## Selecting one of the crystals that contain aluminium by its band gap

To find which of 12 crystals that contain aluminium has a band gap of 3.61 eV within 0.20 eV, I calculated the candidates one by one with HSE06@PBE in GPAW 26.7.0. Prior to these calculations, the crystal structures were relaxed with PBEsol.

The table below gives the known mean atomic mass for every candidate.

| candidate | structure | mean atomic mass (u) |
|---|---|---|
| Al3AsP2 | C222 | 36.3 |
| Al2GaInSbAs3 | P1 | 73.1 |
| Cs2AlInBr4Cl2 | I4/mmm | 79.8 |
| YAl4Ga3N8 | Pm | 32.4 |
| Al4GaSb5 | Imm2 | 78.6 |
| Zr2AlTlO6 | Amm2 | 51.0 |
| TaAlO4 | C2/m | 45.3 |
| Al7GaN8 | Cm | 23.2 |
| Al2InP3 | P3m1 | 43.6 |
| Ta2AlRhO8 | Imm2 | 51.6 |
| Al3GaO6 | R32 | 24.7 |
| Al6SbAs5 | P31m | 54.9 |

Earlier results for crystals that contain aluminium show that those with a higher mean atomic mass mostly have a smaller band gap. I used this to guide the choice of the next candidate.

1. For the first candidate, Al7GaN8, the calculation gives 5.19 eV.
2. To bring the result down, I turned to Al2InP3, which has a higher mean atomic mass of 43.6 u. Its result is 1.96 eV.
3. A straight line through the last two results puts the target at a mean atomic mass of about 33.2 u. Of the remaining candidates, YAl4Ga3N8 comes nearest (32.4 u), and it gives 3.61 eV.

This crystal is therefore the one I was looking for.